Calculations with PBEsol in CP2K determine the biaxial strain in the (001) plane at which the in-plane stress of Pb6Te3SeS2 (Pmmm) comes to 1.20 GPa, within 0.10 GPa. The available settings are limited to -1.5, -0.75, +0.75 and +1.5 %.

At -1.5 %, the first result is -1.43 GPa. So far the value was too low. The next setting, -0.75 %, lies on the side indicated by the fact that more stretching needs more tensile stress. Its result was -0.68 GPa. The last step went the right way but not far enough, so the next run is at +0.75 %. It gives 0.59 GPa. A linear estimate from the last two results puts the target near +1.47 %. The closest setting is +1.5 %, which gives 1.22 GPa. The target of 1.20 GPa is met within the tolerance, and the search is complete.